**Selecting from crystals of three elements by elastic constant C44**

This search covers 15 crystals of three elements. We seek an elastic constant C44 of 99 GPa within 5 GPa. Each candidate is calculated in turn with PET-OMat-S in UPET 0.3.1.

Earlier calculations provide the following values of volume per atom.

| candidate | structure | volume per atom (Å³) |
|---|---|---|
| CuPd2Sn | P3m1 | 17.0 |
| TiAl3Ni4 | Im-3m | 12.4 |
| Sc3In2N5 | R-3m | 12.1 |
| Y2Sc2Si3 | P-6m2 | 25.5 |
| Ti2MnIr | P4/mmm | 14.1 |
| Ge7Sn8C | F-43m | 28.1 |
| CrFeO3 | R32 | 10.4 |
| Hf2CrN3 | P-3m1 | 10.6 |
| Co4NiSi10 | I4/mmm | 12.9 |
| TaCo6W | P4/mmm | 11.8 |
| Sc3HfCu8 | R3m | 15.0 |
| HfPtGe | half-Heusler | 19.6 |
| HfNbO4 | P-4m2 | 11.1 |
| TaWN | P3m1 | 12.8 |
| Al2CuAg2 | R3m | 16.0 |

The choice follows a trend from earlier results for crystals of three elements: where the volume per atom is larger, the elastic constant C44 is mostly lower.

First, HfNbO4: the elastic constant C44 is 33 GPa. Since the value is too low, we try CrFeO3. Its volume per atom of 10.4 Å³ is smaller. The result is 101 GPa. This is the crystal sought. In total, two runs were made.